Screening crystals of space group Cm for a chosen value of formation energy

The question is which of 12 crystals of space group Cm has a formation energy of -1.024 eV/atom to within 0.040 eV/atom. The formation energy is obtained candidate by candidate from r2SCAN+D3(BJ) calculations in GPAW 26.7.0. For each candidate, the mean atomic mass is known in advance, as the following table shows.

```
candidate     mean atomic mass (u)
Ga3In3Te2Se4                    94
TaNbS4                          67
Ga8Te2Se3S3                     72
Al2SeS                          41
HfSn2Se5S                       94
GaSb3Te2S4                      82
NbW3SeS7                        79
HfPt2TeSe2S3                   106
MgSn5O6                         59
Pt8Te3Se5                      146
Hf2Sn2Se5S3                     90
In5BiSe9                       100
```

Within crystals of space group Cm, those with a higher mean atomic mass have in earlier results mostly shown a higher formation energy, so the mean atomic mass serves as a guide when choosing among the candidates.

1. The first candidate is HfSn2Se5S, whose formation energy comes out at -0.824 eV/atom.
2. The value is too high. A lower mean atomic mass should help, so we take NbW3SeS7, whose mean atomic mass is 79 u, and obtain -1.033 eV/atom.

The search is thus finished after two runs, since this crystal is the one we set out to find.